The task was to find the biaxial strain in its plane that brought the band gap of Bi3SbTe6 (single layer) to 0.94 eV, within 0.01 eV. Each run was an r2SCAN calculation done in VASP. We could only run calculations at 0, +0.8, +1.6 and +3.2 %, so we limited the search to these settings.

As a starting point we chose 0 %. The result was 1.09 eV.

We had started at one end of the range, and the result there was already too high. Because no setting lay further out on that side, the search could only continue in the other direction. The next run used +0.8 % and returned 1.01 eV.

Using a linear estimate from the last two runs, we expected the target at about +1.50 %. The run at +1.6 %, the nearest available setting, gave 0.94 eV.

This met the target of 0.94 eV within the tolerance, so we stopped.